For WMoSe2S2 (P3m1), the biaxial strain in the (0001) plane is sought at which the in-plane stress comes to 1.949 GPa, with a tolerance of 0.400 GPa. Each run uses GFN1-xTB as implemented in tblite 0.8.0. The available runs are restricted to the settings -2, -1, +1 and +2 %.

A first calculation at +2 % gives 3.615 GPa. The last value was too high. Because more stretching needs more tensile stress, the search continued at -1 %, where the value is -1.989 GPa. The last two results, joined by a straight line, reach the target at roughly +1.1 %. At +1 %, the nearest available setting, the result is 1.872 GPa. The result agrees with the target of 1.949 GPa within the tolerance, so no further run is needed.